We calculate the electronic permittivity of 10 crystals that contain antimony one by one with PBEsol in VASP 6.6.1 until one reaches 3.312 within 0.300.

For each candidate, the band gap is already known from earlier calculations:

| candidate | band gap (eV) |
|---|---|
| K3Sb2Cl9 (P321) | 2.317 |
| LiMgSb (P6_3mc) | 0.962 |
| NaSrSb (half-Heusler) | 1.569 |
| Li2TaSbO6 (R3) | 3.116 |
| Lu2InSbO6 (R3) | 2.193 |
| LiSbF6 (Fm-3m) | 4.831 |
| ScSbO4 (Cmmm) | 1.538 |
| BSb (zinc blende) | 0.652 |
| K2AgSbCl6 (Fm-3m) | 1.072 |
| KSbO3 (R-3) | 2.800 |

Among crystals that contain antimony, a larger band gap mostly goes with a lower electronic permittivity, according to earlier results. The search uses this to pick candidates. Our first calculation, for LiMgSb, yields an electronic permittivity of 10.919. To bring the value down, we take LiSbF6, a crystal with a larger band gap of 4.831 eV. The result is 1.921. To bring the value up, we take KSbO3, a crystal with a smaller band gap of 2.800 eV. The result is 3.232. The result for KSbO3, 3.232, meets the target of 3.312, so we stop here.